At which biaxial strain in the (110) plane does the band gap of Cs2Sn2Br3Cl3 (P4mm) come to 0.900 eV, within 0.010 eV? LDA calculations in CP2K 2026.2 were used to find out. All calculations used structures previously relaxed at the PBEsol level. No runs could be made outside the settings -0.8, 0, +0.8 and +1.6 %.

The search started at +0.8 %, which gave 0.823 eV.

This was too low. With only one run, the direction was not yet known, so a second run was made at +1.6 %. It gave 0.901 eV.

This satisfied the target value, 0.900 eV, within the tolerance. The search was stopped after two runs.

Interpolation between the runs placed the exact value of 0.900 eV at about +1.590 %.